The minimum direct gap of 10 crystals of space group P-6m2 that contain oxygen is calculated one candidate at a time, with PBEsol in VASP, until one reaches 3.230 eV within 0.070 eV. Earlier calculations give the formation energy for each candidate, as follows.

| candidate | formation energy (eV/atom) |
|---|---|
| CsCdCO3F | -1.726 |
| AlGaBi2O6 | -1.770 |
| KCdCO3F | -1.782 |
| Y2AlGaO6 | -3.098 |
| RbCdCO3F | -1.763 |
| NaCdCO3F | -1.715 |
| ZrSiO4 | -3.058 |
| LuY2ScO6 | -3.615 |
| SrTi2PbO6 | -2.577 |
| LaYO3 | -3.357 |

Earlier results for crystals of space group P-6m2 that contain oxygen show that a higher formation energy mostly goes with a smaller minimum direct gap. This guides the choice of candidates.

For SrTi2PbO6, the first candidate, the minimum direct gap is 1.617 eV. The result lies below the target, so LuY2ScO6 is tried next, as its formation energy is lower (-3.615 eV/atom). It gives 3.216 eV. That is close enough to the target, and this crystal is the one looked for.